## Selection of a crystal with a given formation energy from crystals that contain nickel

Target: formation energy of -0.50 eV/atom, tolerance 0.03 eV/atom. Candidates: 16 crystals that contain nickel. Method: PBEsol. Program: VASP. Calculations are made one candidate at a time.

Values of mean nearest-neighbour distance for all candidates are available from earlier calculations and are given in the table.

| candidate | mean nearest-neighbour distance (Å) |
|---|---|
| NiIrSiGe (P4mm) | 2.421 |
| Ti2CoNiO6 (R3) | 1.905 |
| MnNi6Pt (Fm-3m) | 2.520 |
| Co2NiPd (Cmmm) | 2.507 |
| MnCoNiPt (Imma) | 2.544 |
| Sr3Zr3Co2Ni2 (Cm) | 2.576 |
| NiCuO2 (C2/m) | 1.845 |
| Al4CoNiAg2 (I4mm) | 2.561 |
| FeNiSi4 (P4/mmm) | 2.304 |
| In3Ni2Au3Pd4 (P3m1) | 2.652 |
| NiAsTe (Immm) | 2.564 |
| Fe9NiSn2 (Cmmm) | 2.538 |
| Al3NiCuIr (P4mm) | 2.528 |
| CoNi2Sn6 (I4/mmm) | 2.660 |
| VNiSi (half-Heusler) | 2.347 |
| CoNiPtW (Pmmm) | 2.562 |

Earlier results for crystals that contain nickel show that those with a larger mean nearest-neighbour distance mostly have a higher formation energy. This guides the choice of candidates.

Run 1, Sr3Zr3Co2Ni2: 0.10 eV/atom. Since the value exceeds the target, the search moves to a smaller mean nearest-neighbour distance. FeNiSi4, at 2.304 Å, gives -0.48 eV/atom. This crystal is the one sought, and the search ends.